# Finding the biaxial strain in the (001) plane that gives Y4Al4SiGe3 (Amm2) a chosen volume per atom

This part searches for a value of the biaxial strain in the (001) plane that brings the volume per atom of Y4Al4SiGe3 (Amm2) to 21.0 Å³. Results within 0.1 Å³ count as a match. The method is PET-MAD-S 1.6, and the program is UPET 0.3.1. We were limited to runs at 0, +1, +2 and +3 %.

The first run, at 0 %, gives 20.1 Å³. So far the result is too low. Since stretching a crystal usually gives it more volume, the next setting should be +2 %. The run with +2 % gives 20.7 Å³.

The last two runs define a straight line. This line reaches the target at roughly +3.0 %. The run at the nearest setting, +3 %, gives 21.0 Å³. The target of 21.0 Å³ is met within the tolerance. The search took three runs.